Calculations with PET-OMAD-S, run in UPET 0.3.1, are used here to find the share of Sr replaced by Ca that brings the Poisson's ratio of Sr (fcc) to 0.2736 within 0.0020. The search is confined to 0, 33.3, 66.7, 83.3 and 100 %, as these are the only settings at which runs can be made.

The search opens at 66.7 %, with a result of 0.2874. The value is above the target. With a single point the direction is unclear, so the next run is at 83.3 %, giving 0.2913. A linear estimate puts the target at about 8 %. With 0 % as the closest available setting, the calculation returns 0.2685. A straight line through the last two runs reaches the target at about 19 %. The nearest available setting is 33.3 %, which gives 0.2777. Here the search comes up empty. Results for the neighbouring settings 0 % and 33.3 % enclose the target of 0.2736, but both miss the tolerance. Closest is 33.3 %, at 0.2777, and a straight line between the two results meets the target near 18 %.

For reference, the following table collects each run from the account above, in the order it was done.

```
share replaced (%)  Poisson's ratio
66.7                         0.2874
83.3                         0.2913
0                            0.2685
33.3                         0.2777
```